Reaching a target band gap in ZnCdSe2 (P3m1) by adjusting the pressure

The target is a band gap of 0.66 eV for ZnCdSe2 (P3m1), with a tolerance of 0.01 eV. Runs with PBEsol in the unnamed code are made at different values of the pressure until it is met. Runs can be carried out at 0, 2, 4 and 6 GPa, and at no other setting.

The initial run is made at 6 GPa and gives 0.84 eV. The first run used an extreme setting, and its value was too high. Only settings on one side therefore remain. The next run uses 4 GPa. It gives 0.79 eV. A linear estimate based on the two most recent runs gives about -1.2 GPa. The nearest setting available is 0 GPa, and the result there is 0.66 eV. This meets the target of 0.66 eV within the tolerance. Three runs were needed in total.